Aim: among 15 films with (001) faces that contain silicon, find one with a work function of 3.096 eV, within 0.060 eV. Candidates are calculated one by one with PBE in SIESTA 5.4.2. Earlier calculations give the mean nearest-neighbour distance of each candidate:

```
candidate       crystal structure                     film  mean nearest-neighbour distance (Å)
NiSi(001)                   P2_13                    6.7 Å                                 2.33
RuSi(001)                   P2_13                    7.0 Å                                 2.44
Ni2SiGe(001)               P2_1/m                   17.3 Å                                 2.33
MgAlCuSi(001)                   –   7 Å, Si at the surface                                 2.48
CoNi2Si3(001)                   –   8 Å, Co at the surface                                 2.28
CoNiSiGe(001)                P2_1                    4.6 Å                                 2.37
PdSi(001)                    Pnma                    9.1 Å                                 2.46
Fe3NiSi4(001)                   –   9 Å, Ni at the surface                                 2.29
TiSi2(001)                   Cmcm                    7.1 Å                                 2.48
CaSi(001)                    Cmcm                    5.8 Å                                 2.76
Ni2PdSi3(001)                   –   8 Å, Pd at the surface                                 2.31
TiSi(001)                    Pnma                   10.0 Å                                 2.48
Ca3Sc2Si5(001)                  –  10 Å, Sc at the surface                                 2.70
CoNiSi4(001)                 C2/m                   12.9 Å                                 2.31
BaSi(001)                    Cmcm                   10.4 Å                                 2.92
```

For films with (001) faces that contain silicon, earlier results suggest that the work function is mostly smaller where the mean nearest-neighbour distance is larger, so the choice follows the mean nearest-neighbour distance. The search starts with Ni2PdSi3(001), which gives 4.602 eV. The result is too high. Next comes Ca3Sc2Si5(001), whose mean nearest-neighbour distance is larger (2.70 Å). It gives 3.471 eV. The linear estimate from the last two results is a mean nearest-neighbour distance of about 2.83 Å. The closest remaining candidate is CaSi(001), at 2.76 Å: 3.121 eV. With this result the search has found its crystal, after three runs.